Tuning the mean nearest-neighbour distance of ZrHf5N6 (P-6m2) by pressure

Runs with SevenNet-0 in SevenNet search for the pressure that brings the mean nearest-neighbour distance of ZrHf5N6 (P-6m2) to 2.2318 Å, within 0.0020 Å. Runs are possible only at 0, 4, 8 and 16 GPa.

A first calculation at 0 GPa returns 2.2707 Å. The value so far is too high. Since pressure usually brings the atoms closer together, the next setting is 8 GPa. It gives 2.2500 Å. From the last two runs, a linear estimate gives roughly 15.0 GPa. 16 GPa is the nearest setting on offer, and it yields 2.2316 Å. That is within the tolerance of the target, so the search ends.